**Screening crystals of space group R3 that contain sulfur for a given band gap**

The question is which of 13 crystals of space group R3 that contain sulfur has a band gap of 0.84 eV, within 0.05 eV. The band gap was calculated for one candidate at a time, with PBE in CP2K.

The candidates and their known mean atomic masses are as follows.

| candidate | mean atomic mass (u) |
|---|---|
| Mg2ZrTiS6 | 38.01 |
| Pd4Te3S5 | 80.73 |
| Mg2ZrVS6 | 38.31 |
| Mg2ZrSnS6 | 45.09 |
| Sc3AlGa4S12 | 41.27 |
| Li2TaVS6 | 43.81 |
| AlGa2InS6 | 47.36 |
| Na2Nb2S3O3 | 37.60 |
| Pd4Te7S | 112.58 |
| LuAlGa2S6 | 53.38 |
| Pd4TeS7 | 64.81 |
| Na2TaNbS6 | 51.22 |
| ScAlGa2S6 | 40.37 |

Earlier results for crystals of space group R3 that contain sulfur show that those with a higher mean atomic mass mostly have a smaller band gap, and this is used to guide the choice of candidates.

The first candidate is AlGa2InS6, with a calculated band gap of 0.72 eV.

That is too low, so the next candidate should have a lower mean atomic mass: Sc3AlGa4S12, at 41.27 u. It gave 1.26 eV.

A linear estimate from the last two results points to a mean atomic mass near 46.01 u. The closest remaining candidate is Mg2ZrSnS6, at 45.09 u, which gives 0.86 eV.

The result agrees with 0.84 eV, which identifies this crystal as the one sought.